We want the lattice parameter b of Ga4CdNiBi4 (C222) at 11.45 Å, within 0.01 Å. Calculations with PBEsol in VASP tell us which pressure achieves this. Runs are available at 0, 1.5, 3 and 4.5 GPa and at no other setting, so the answer must be one of these.

We start with 0 GPa and obtain 11.65 Å. The value so far is too high. Since pressure usually shortens the lattice parameters, we move to 1.5 GPa, which gives 11.54 Å.

We fit a straight line to the last two runs and read off about 2.7 GPa. The run at 3 GPa, nearest to that, gives 11.45 Å. With this value inside the tolerance, the search is complete after three runs.